Searching among crystals of space group Fm-3m for a given band gap

The question was which of 8 crystals of space group Fm-3m would reach a band gap of 3.90 eV, to within 0.10 eV. To answer it, the band gap was calculated for one candidate after another with PBEsol+U, using Quantum ESPRESSO 7.5. For each candidate, the volume per atom was known from earlier calculations. The values were as follows.

\begin{tabular}{lr}
\hline
candidate & volume per atom (Å³) \\
\hline
Sr2YFeO6 & 12.8 \\
Ba2TiSnO6 & 13.3 \\
Cs2KCrF6 & 18.0 \\
Rb2KCrF6 & 17.2 \\
Ba2HfTiO6 & 13.5 \\
Ba2TiMnO6 & 12.3 \\
Sr2HfTiO6 & 12.8 \\
Sr2TiMnO6 & 11.4 \\
\hline
\end{tabular}

Earlier results showed a trend for crystals of space group Fm-3m: those with a larger volume per atom mostly had a larger band gap. This guided which candidate was tried.

The first candidate was Sr2TiMnO6, with a calculated band gap of 0.96 eV. Because the result was too low, the search turned to a larger volume per atom. Rb2KCrF6, with a volume per atom of 17.2 Å³, gave 3.91 eV. This crystal was therefore the one sought, found after two runs.